We seek the biaxial strain in the (111) plane at which LaAlO3 (cubic perovskite) has a minimum direct gap of 4.47 eV, to within 0.02 eV, and determine it with G0W0@PBE calculations in VASP. The structures used here are not relaxed with the present method but had been relaxed earlier with PBE. Only a discrete set of settings can be examined here, namely 0, +1.5, +3 and +4.5 %.

The search starts at 0 %, where the calculation gives 4.92 eV. A value that is too high at the very edge of the range leaves only one side to search. Of the settings on that side, +1.5 % comes next. It gives 4.76 eV.

A straight line through the last two runs reaches the target at about +4.2 %. The nearest setting available is +4.5 %, which gives 4.46 eV. This is close enough to the target, and no further run is needed.